# Search among crystals of space group C2 for a given maximum zone-centre phonon frequency without LO shift

The question is which of 14 crystals of space group C2 reaches a maximum zone-centre phonon frequency without LO shift of 660.6 cm⁻¹ to within 30.0 cm⁻¹. Candidates are calculated one after another with SevenNet-0 in SevenNet 0.13.0. The table below lists the mean nearest-neighbour distance of each candidate, taken from earlier calculations.

```
candidate,mean nearest-neighbour distance (Å)
ZrTaSi2Ge2,2.66
TaVSi2Ge2,2.58
Sr5Zr3Si8,2.70
HfSi3Ge2N8,1.78
Al8NiCu3,2.49
Hf3Si3N8,1.81
Si2GeSnO8,1.67
Ga4N3F3,1.95
LuBiSb,3.12
Si3Ge3N8,1.77
Al8Cu3Ir,2.52
LuScSi2O7,1.74
KCrAs2O7,1.83
Si2SnCO8,1.56
```

The choice is guided by earlier results for crystals of space group C2: in most of them, a larger mean nearest-neighbour distance is accompanied by a lower maximum zone-centre phonon frequency without LO shift. First to be calculated is HfSi3Ge2N8, with 914.1 cm⁻¹. Above target. Next: KCrAs2O7, larger mean nearest-neighbour distance (1.83 Å). Result: 802.5 cm⁻¹. This is too high, so a crystal with a larger mean nearest-neighbour distance is taken next: Ga4N3F3, with 1.95 Å. It gives 677.9 cm⁻¹. The crystal sought has thus been found, and the search is complete.